### Biaxial strain in the (0001) plane as a control on the density of AlGaSbAs (R3m)

We want the density of AlGaSbAs (R3m) at 4.51 g/cm³, within 0.01 g/cm³. Calculations with PBE in the unnamed code tell us which biaxial strain in the (0001) plane achieves this. We treat the settings as a discrete list: -0.8, 0, +0.8 and +1.6 %. A run at any value outside this list is not possible.

A first calculation at 0 % gives 4.57 g/cm³. The last value is too high, and stretching a crystal usually lowers its density. So we step to +0.8 %, where the calculation returns 4.51 g/cm³. We are now within the tolerance, so no further run is needed. The search takes two runs in total.